# How a crystal with a target Debye temperature is picked out from crystals of four elements

The question is which of 13 crystals of four elements has a Debye temperature of 101.2 K, within 20.0 K. It is answered by calculating the Debye temperature of the candidates one by one, with PET-MAD-S 1.6 in UPET. For all candidates, the mean atomic mass is known in advance. It is given in the table below.

\begin{tabular}{lr}
\hline
candidate & mean atomic mass (u) \\
\hline
Al8GaInP10 (Cm) & 35.51 \\
Ga3SbAsP (Cm) & 72.80 \\
ZrWMo4N6 (P3m1) & 61.91 \\
CdCu2GeS4 (Aem2) & 55.05 \\
Si8Ge6Sn3Pb3 (Pm) & 81.91 \\
NaLiV2O4 (P-3m1) & 24.48 \\
Nb12Al2GaSn (Fm-3) & 84.83 \\
TaNbCN (P4/mmm) & 74.97 \\
ZrNb2CN2 (I4/mmm) & 52.84 \\
LuAl2GaS6 (R3) & 49.10 \\
Bi2SeSI2 (Pmc2\_1) & 130.47 \\
Pd2Te2SeS (Pm) & 96.51 \\
Ti2PtIrSi4 (Pm) & 74.42 \\
\hline
\end{tabular}

In earlier results for crystals of four elements, crystals with a higher mean atomic mass mostly showed a lower Debye temperature. Candidates are therefore picked with this trend in mind.

The first candidate is ZrWMo4N6, for which a Debye temperature of 630.8 K is obtained. This result is too high, so a crystal with a higher mean atomic mass is chosen next: Bi2SeSI2, whose mean atomic mass is 130.47 u. It gives 101.6 K. The crystal that was sought has thus been found.